## Tuning the Poisson's ratio of Sr (fcc) through the pressure

Our aim is a Poisson's ratio of 0.278 for Sr (fcc), within 0.001, by choosing the pressure. We find the right setting through PET-OMAD-S calculations done with UPET. Keep in mind that runs are possible at 0, 0.5, 1 and 1.5 GPa and at no other settings.

Our starting point is 0 GPa. There the result is 0.267. Since the first run sat at an extreme setting and gave too low a value, only one direction is left to search. The next run used 0.5 GPa. It gave 0.278. With this, the target of 0.278 is met within the tolerance, and we stop.